Search among crystals that contain tungsten for a target density of states near the Fermi level

We searched 13 crystals that contain tungsten for one with a density of states near the Fermi level of 0.7 states/eV per atom (within 0.1 states/eV per atom). Candidates were calculated one after another with revPBE in GPAW. Before these calculations, all structures had already been relaxed with PBE.

The candidates and their already known mean atomic masses were as follows.

| candidate | mean atomic mass (u) |
|---|---|
| AgW3 (P2/m) | 164.8 |
| HfVW (Imma) | 137.8 |
| HfTaW (Imma) | 181.1 |
| WSiGe (I4mm) | 94.9 |
| PtW3 (P2/m) | 186.7 |
| TaWC2 (R-3m) | 97.2 |
| AlPtW6 (Pm-3) | 165.6 |
| HfW2N3 (P-3m1) | 98.0 |
| TiWSnTe6 (Cm) | 124.0 |
| WMoSb2 (P-6m2) | 130.8 |
| MnWO4 (Cmmm) | 50.5 |
| WO2 (rutile) | 71.9 |
| HfWTe8 (P422) | 138.3 |

Among crystals that contain tungsten, a higher mean atomic mass had mostly gone with a higher density of states near the Fermi level in earlier results, and we chose candidates accordingly.

A first calculation for TiWSnTe6 gave 0.5 states/eV per atom.

This was too low, so a crystal with a higher mean atomic mass came next: HfWTe8, whose mean atomic mass is 138.3 u. It gave 0.3 states/eV per atom.

This went the wrong way for HfWTe8, contrary to the rule of thumb. Clearly the mean atomic mass did not account for everything, and the search continued. Since the result was too low, we chose PtW3, with a higher mean atomic mass (186.7 u). Its result was 0.8 states/eV per atom.

This crystal met 0.7 states/eV per atom, which ended the search after three runs.